## Which of the crystals of two elements has the wanted density

The target is a density of 2.4 g/cm³, within 0.4 g/cm³. There are 11 crystals of two elements to choose from. Each is calculated in turn with r2SCAN in VASP 6.6.1.

The following table lists the candidates with their mean atomic mass, known beforehand.

| candidate | mean atomic mass (u) |
|---|---|
| Ta3C2 (P-3m1) | 113.37 |
| LiW (CsCl type) | 95.39 |
| AlNi2 (P6/mmm) | 48.12 |
| PbS (Cmc2_1) | 119.63 |
| PbSe (NiAs type) | 143.09 |
| AlN (NiAs type) | 20.49 |
| Al2O3 (Pnnm) | 20.39 |
| Zr3Si2 (P4/mbm) | 65.97 |
| BeS (zinc blende) | 20.54 |
| ZnS (P6_3mc) | 48.72 |
| CsH (I4mm) | 66.96 |

Earlier results for crystals of two elements show a trend. Those with a higher mean atomic mass mostly have a higher density. We use this to guide the choice. First, Ta3C2 is calculated. The result is 14.7 g/cm³. This is too high, so the next candidate has a lower mean atomic mass: Al2O3, with 20.39 u. It gives 2.5 g/cm³. This crystal is the one we looked for. The search ends here.